There are 10 crystals that contain tantalum to choose from. We want one with a Young's modulus of 493 GPa, give or take 10 GPa. Each candidate is calculated in turn with PET-MAD-S 1.6 in UPET.

The formation energy of every candidate is already known from earlier calculations. Here they are.

| candidate | structure | formation energy (eV/atom) |
|---|---|---|
| Ta2Nb3N5 | Amm2 | -1.3671 |
| TiTa2VC2 | Pm | -0.7031 |
| Ta2WCN2 | P-6m2 | -0.7341 |
| Ta2C | CdI2 type | -0.7180 |
| Ta2W2CN3 | Fmm2 | -0.7410 |
| Ta4CN3 | Fmm2 | -1.1700 |
| Ti3TaSi4 | Pmmm | -0.4544 |
| Ta5NbC3 | Cm | -0.7072 |
| TaAl3 | I4/mmm | -0.3797 |
| TiTaSi2 | Pmm2 | -0.3766 |

Earlier results give a useful hint, at least for crystals that contain tantalum. The formation energies and Young's moduli mostly move in opposite directions. So a candidate with a higher formation energy likely has a lower Young's modulus.

First up is Ta2WCN2, with a Young's modulus of 448 GPa. That is too low. So the next crystal should have a lower formation energy. We pick Ta2W2CN3, with -0.7410 eV/atom. It gives 446 GPa. Against expectation, Ta2W2CN3 moved the value away from the target. The formation energy is only part of the story. We keep looking. To bring the value up, we need a lower formation energy. Ta4CN3 has -1.1700 eV/atom and gives 497 GPa. So the search has found its crystal. It took three runs.